**Finding the strain along [110] under uniaxial stress that gives PbTiO3 (P4mm) a chosen mean nearest-neighbour distance**

At what strain along [110] under uniaxial stress is the mean nearest-neighbour distance of PbTiO3 (P4mm) equal to 2.000 Å, within 0.001 Å? MACE-MPA-0 calculations in MACE 0.3.16 give the answer. The search is limited to -1.5, 0, +1.5 and +3 %, as runs at other settings are not possible.

Starting at 0 % gives 1.994 Å.

The current value is too low. It is known that stretching a crystal usually moves its atoms apart. This points to +3 %, and the run there gives 2.000 Å. Close enough to the target. Search finished after two runs.